Question: which of 12 crystals of four elements reaches a volume per atom of 34.89 Å³, within 0.60 Å³? I compute candidates one by one using SevenNet-0 in SevenNet. Known values of the mean atomic mass for the candidates:

| candidate | mean atomic mass (u) |
|---|---|
| Ba2TiRuO6 (Fm-3m) | 52.0 |
| Mg4ScAlO7 (P6_3/mmc) | 21.6 |
| Ba2TiNbS6 (P-3m1) | 60.8 |
| Cs4Ga3BSe12 (P1) | 85.0 |
| ScAlGa2O6 (R3) | 30.7 |
| Al2In2As3P (R3m) | 67.4 |
| Zn2CdCuO4 (Pm) | 46.3 |
| Cd4SiSnO8 (F-43m) | 51.7 |
| Zn2InAgSe4 (I-42m) | 83.7 |
| In2GeSnO6 (R3) | 51.7 |
| MgZnCd2O4 (P3m1) | 47.3 |
| Li2CoGeO4 (P2/m) | 26.2 |

I rely on a trend from earlier results for crystals of four elements: those whose mean atomic mass is higher mostly have a volume per atom that is larger.

1. I start with Ba2TiRuO6, which gives 13.24 Å³.
2. Below the target, so the next candidate should have a higher mean atomic mass. Cs4Ga3BSe12, at 85.0 u, gives 34.49 Å³.

This crystal meets the target, which ends the search after two runs.